Calculations with PBE in Quantum ESPRESSO were run for Nb2VMo3S12 (single layer) to find the biaxial strain in its plane giving a density of states near the Fermi level of 0.582 states/eV per atom, within 0.008 states/eV per atom. The available settings were -3, -1.5, 0, +1.5 and +3 %, and no runs were made at other values.

At +1.5 %, the first calculation gave 0.452 states/eV per atom.

Because the value was too low and one run could not tell the direction, the next run was placed at -1.5 %. It gave 0.523 states/eV per atom.

From the last two runs, a linear estimate placed the target near -4.0 %. We used the closest available setting, -3 %, and obtained 0.581 states/eV per atom.

With this result inside the tolerance, the search was complete after three runs.